Calculations with PBEsol in VASP 6.6.1 search 13 crystals of space group Pmm2 for a minimum direct gap of 2.9 eV, within 0.1 eV, one candidate at a time. Previous calculations fix the volume per atom of every candidate. The table below gathers these results.

| candidate | volume per atom (Å³) |
|---|---|
| CaHf2PbO6 | 13.8 |
| ScTi2AuO6 | 11.9 |
| Ga5BAs6 | 21.0 |
| KTi2BiO6 | 12.6 |
| B4SbAsP2 | 13.5 |
| Be3CdTe3Se | 23.4 |
| Li2ZrPbSe4 | 22.9 |
| Hf3TiO8 | 10.6 |
| KCuAgI3 | 32.4 |
| Sc2SnPbO6 | 15.8 |
| AlGa3P4 | 20.2 |
| Mg2Cd2Te3S | 30.9 |
| Cs2Sn2Br3Cl3 | 35.9 |

Earlier results for crystals of space group Pmm2 show that those with a larger volume per atom mostly have a smaller minimum direct gap, and this guides the choice of the next candidate.

A calculation for KCuAgI3, the first candidate, yields 1.5 eV. The value lies below the target, and AlGa3P4, with a smaller volume per atom of 20.2 Å³, comes next. The calculation yields 1.5 eV. Since the value is too low, the search moves to Hf3TiO8, whose volume per atom is smaller at 10.6 Å³. Its result is 2.9 eV. This crystal fits the target of 2.9 eV, and the search concludes after three runs in total.